At which share of P replaced by Sb does the elastic constant C33 of GaInP2 (R3m) come to 50.67 GPa, within 4.00 GPa? Calculations with SevenNet-l3i5, carried out in SevenNet, are used to answer this. A run may be performed at each of the settings 0, 50, 75 and 100 %, but at no other setting.

Starting at 0 %, the calculation gives 122.36 GPa. The first run, at the extreme setting, gave a value that was too high, which leaves only one direction open. The run at 50 % comes next and yields 93.04 GPa. Since the last step went the right way but fell short, the next run is at 75 %. It yields 72.20 GPa. The direction was correct but the step was insufficient. At 100 %, further along, the result is 51.98 GPa. This lies within the tolerance of the target value, and no further runs are needed.